We want the strain along [010] under uniaxial stress at which SiO2 (Cc) has a volume per atom of 15.312 Å³. A deviation of up to 0.030 Å³ is acceptable. The calculations use PET-OMat-S in UPET. The calculations are limited to the settings -3.6, -2.4, -1.2 and 0 %.

The first run is at 0 %. It gives 15.708 Å³. Physics helps here: stretching a crystal usually gives it more volume. The current value is too high. So we move to -1.2 %. Its result is 15.511 Å³. The linear estimate is -2.4 %. Of the available settings, -2.4 % is nearest. It yields 15.299 Å³. At -2.4 % we obtain 15.299 Å³. This lies within the tolerance, so the answer is -2.4 %. The search used three runs.